## Searching crystals that contain bromine for a given effective electron mass

Among 11 crystals that contain bromine we look for a crystal whose effective electron mass is 0.26 mₑ to within 0.02 mₑ. Each candidate is calculated separately with PBEsol, using CP2K. Values of band gap, known from earlier calculations, are as follows for each candidate.

\begin{tabular}{lrr}
\hline
candidate & structure & band gap (eV) \\
\hline
CsCdBr2Cl & P4/mmm & 0.84 \\
CsBrO3 & R3m & 3.72 \\
RbCdBr3 & cubic perovskite & 0.59 \\
SnPbBr2O & Immm & 1.26 \\
RbCdBr3 & P6\_3mc & 2.61 \\
KBrO3 & R3m & 3.26 \\
RbBrO3 & R3m & 3.48 \\
SrMgBr4 & P4/mmm & 1.78 \\
CsSnBrCl2 & P4/mmm & 0.51 \\
MnInBr3 & R3m & 0.87 \\
Cs2Cd2Br5Cl & I4/mmm & 0.69 \\
\hline
\end{tabular}

Earlier results for crystals that contain bromine show that those with a larger band gap mostly have a larger effective electron mass. This guides the choice of candidates.

The first candidate is RbCdBr3 (P6_3mc). Its effective electron mass comes out as 0.29 mₑ.

This is too high, so a crystal with a smaller band gap is taken next: SrMgBr4, with 1.78 eV. It gives 0.30 mₑ.

With SrMgBr4, the value went in the wrong direction. The band gap evidently does not decide the result on its own, and the search goes on. Since the value exceeds the target, we turn to a crystal with a smaller band gap, SnPbBr2O (1.26 eV). Its result is 0.35 mₑ.

The rule of thumb fails for SnPbBr2O, whose result moved away from the target. The band gap is a guide, not a complete description, and further candidates are needed. A candidate with a smaller band gap should bring the value down. The next one is CsCdBr2Cl, whose band gap is 0.84 eV, and it gives 0.17 mₑ.

Joining the last two results by a straight line gives a band gap of about 1.05 eV for the target. Among those left, MnInBr3 is closest, at 0.87 eV, and it gives 0.27 mₑ.

Its result lies within the tolerance, so this is the crystal that was looked for.